We want to find the biaxial strain in the (001) plane that brings the density of Na2LiCo3O6 (C2/m) to 4.71 g/cm³, within 0.02 g/cm³. The density is calculated with PBE, using VASP. Calculations can be run only at the following settings: -3, -1.5, 0, +1.5 and +3 %.

We start at 0 %, which gives 4.88 g/cm³. The value so far is too high. Since stretching a crystal usually lowers its density, the next run moves to +1.5 %, which gives 4.80 g/cm³. The straight line through the last two points crosses the target at about +3.2 %. Running at +3 %, the closest available setting, gives 4.72 g/cm³. This meets the tolerance, and no further runs are needed.